The task is to find which of 12 films that contain arsenic has an electron affinity of 3.920 eV, within 0.030 eV. We calculate the electron affinity for one candidate at a time with r2SCAN in the unnamed plane-wave code. The geometries come from an earlier relaxation with PBEsol.

For each candidate, the band gap is known from previous calculations:

| candidate | crystal structure | film | band gap (eV) |
|---|---|---|---|
| AlGaIn2As4(010) | Cm | 10.4 Å | 1.11 |
| Ga3InSb2AsP(010) | Cm | 8.4 Å | 1.13 |
| AlGaInAs3(110) | C222_1 | 11.0 Å | 0.46 |
| GaInAs2(11-20) | R3m | 10.4 Å | 1.05 |
| Ga2AsN(11-20) | R3m | 5.4 Å | 0.63 |
| In2AsP(11-20) | R3m | 8.5 Å | 1.42 |
| GaInSbAs(11-20) | P3m1 | 10.7 Å | 1.14 |
| AlGa4InAs2P4(010) | Cm | 5.9 Å | 0.38 |
| AlGaAg2As2I2(100) | C2 | 15.3 Å | 0.81 |
| AlGa2BAs4(11-20) | P3m1 | 9.6 Å | 1.13 |
| In4As2PN(11-20) | R3m | 4.1 Å | 1.88 |
| Al3InAs4(010) | Cm | 10.2 Å | 1.72 |

The choice is guided by what earlier results show for films that contain arsenic: where the band gap is larger, the electron affinity is mostly smaller.

The first candidate is In4As2PN(11-20), and its electron affinity comes out as 3.690 eV. To bring the result up, we choose Al3InAs4(010), whose band gap of 1.72 eV is smaller. Its result is 3.833 eV. Too low. We pick In2AsP(11-20), whose band gap is smaller at 1.42 eV, and obtain 3.880 eV. Drawing a straight line through the last two points, we expect the target near a band gap of 1.16 eV. We pick GaInSbAs(11-20) (1.14 eV), the nearest remaining, and get 3.869 eV. The result for GaInSbAs(11-20) breaks the rule of thumb, a reminder that the band gap is not the only factor. The search continues. We are below the target. The next crystal, GaInAs2(11-20), has a smaller band gap (1.05 eV) and gives 4.071 eV. Since the result is too high, the next candidate should have a larger band gap. We take Ga3InSb2AsP(010) (1.13 eV) and get 3.906 eV. Its value is close enough to 3.920 eV, which makes it the crystal we wanted. The search took six runs.